Question: which pressure brings the lattice parameter a of In2Ge2O7 (Fd-3m) to 9.7219 Å, within 0.0040 Å? Method: PET-MAD-S 1.6 in UPET 0.3.1. The settings that can be computed are 0, 1.5, 3 and 4.5 GPa.

The first calculation is done at 0 GPa. It gives 9.7350 Å. So far the result is too high. Since pressure usually shortens the lattice parameters, the search moves to 3 GPa. The value there is 9.6926 Å. The next setting comes from a straight line through the last two runs, which gives about 0.9 GPa. The nearest available choice is 1.5 GPa. The run there gives 9.7134 Å. The target of 9.7219 Å is bracketed by 0 GPa and 1.5 GPa. These are adjacent settings. Neither result lies within the tolerance. 1.5 GPa gives the closest value, 9.7134 Å. On a straight line between the two, the target is reached at about 0.9 GPa.

All runs described above are listed below in the order they were made.

| pressure (GPa) | a (Å) |
|---|---|
| 0 | 9.7350 |
| 3 | 9.6926 |
| 1.5 | 9.7134 |